### Target density: a search across crystals with the rock-salt structure

To find which of 11 crystals with the rock-salt structure has a density of 3.432 g/cm³ within 0.200 g/cm³, I calculated the candidates one by one with MS2 in VASP. The table below gives the known mean atomic mass for every candidate.

| candidate | mean atomic mass (u) |
|---|---|
| HgTe | 164 |
| BiSb | 165 |
| YS | 60 |
| KF | 29 |
| GeSe | 76 |
| GaN | 42 |
| PbS | 120 |
| GaAs | 72 |
| BP | 21 |
| LaSe | 109 |
| CdSe | 96 |

For crystals with the rock-salt structure, earlier calculations show that the density mostly rises with the mean atomic mass: a higher mean atomic mass usually comes with a higher density. This guided my choice.

For the first candidate, GaAs, the calculation gives 6.555 g/cm³. Because this is too high, I picked BP next, with a lower mean atomic mass (21 u). The calculation yields 3.549 g/cm³. This crystal is therefore the one I was looking for.